This section searches 12 crystals of three elements for a minimum direct gap of 4.040 eV, with a tolerance of 0.100 eV. The minimum direct gap is calculated for each candidate in turn, with LDA in VASP 6.6.1. Earlier calculations provide the mean nearest-neighbour distance for all candidates, shown in the table.

| candidate | structure | mean nearest-neighbour distance (Å) |
|---|---|---|
| AlInO3 | Cm | 1.8875 |
| AlGa2N3 | P-3m1 | 2.0565 |
| LiInO2 | P6_3/mmc | 1.8587 |
| HfGeO4 | I-4m2 | 1.9132 |
| Ga2InP3 | I-4m2 | 2.3758 |
| MgSnO3 | cubic perovskite | 2.1488 |
| SrSnO3 | R-3c | 2.1327 |
| Th2TeN2 | I4/mmm | 2.5620 |
| Ga4Se3S | P3m1 | 2.4014 |
| HfSiO4 | I-4m2 | 1.8176 |
| RbScO2 | R-3m | 2.2947 |
| SrHfO3 | cubic perovskite | 2.2005 |

Among crystals of three elements, a larger mean nearest-neighbour distance has mostly gone with a smaller minimum direct gap in earlier results, and the search uses this as a guide.

The calculation for RbScO2, the first candidate, gives 3.523 eV. The result is below the target. The next candidate, SrHfO3, has a smaller mean nearest-neighbour distance of 2.2005 Å and gives 3.892 eV. By a linear estimate from the last two results, the target lies near a mean nearest-neighbour distance of 2.1627 Å. The closest remaining candidate is MgSnO3 (2.1488 Å), which gives 2.135 eV. The result for MgSnO3 moved away from the target, against the rule of thumb, so the mean nearest-neighbour distance is not all that counts. The search continues. To bring the value up, a crystal with a smaller mean nearest-neighbour distance is chosen: HfSiO4, at 1.8176 Å. It gives 4.012 eV. With this result the target is met, and the search among the crystals is complete.